Here's the question: at which pressure does the lattice parameter b of Al2Ga2SbAs3 (Fmm2) reach 8.16 Å, to within 0.01 Å? We answer it with PBEsol calculations in VASP 6.6.1. The runs available to us cover 0, 1, 2, 3 and 4 GPa, and nothing in between.

The first run, at 0 GPa, gives 8.19 Å.
We are too high at this point. The physics helps here: pressure usually shortens the lattice parameters. So we move to 2 GPa, and that gives 8.11 Å.
Put a straight line through the last two results and it crosses the target around 0.7 GPa. The closest setting on offer is 1 GPa, which gives 8.15 Å.
Close enough to 8.16 Å, and the search ends after three runs.